Search for SnTeSe (P6_3mc): at what pressure is the lattice parameter c equal to 11.786 Å, within 0.002 Å? Each run is an LDA calculation in VASP 6.6.1. Runs are available only at 0, 0.5, 1 and 1.5 GPa.

First run: 0 GPa, giving 11.811 Å. Current value: too high. It is known that pressure usually shortens the lattice parameters. That points to 0.5 GPa, which gives 11.799 Å.

A linear estimate from the last two runs puts the target at about 1.04 GPa. The next run is at 1 GPa, the nearest setting. Result: 11.786 Å. That is close enough to 11.786 Å. Search done after three runs.

The table below gives every run described above, in order.

| pressure (GPa) | c (Å) |
|---|---|
| 0 | 11.811 |
| 0.5 | 11.799 |
| 1 | 11.786 |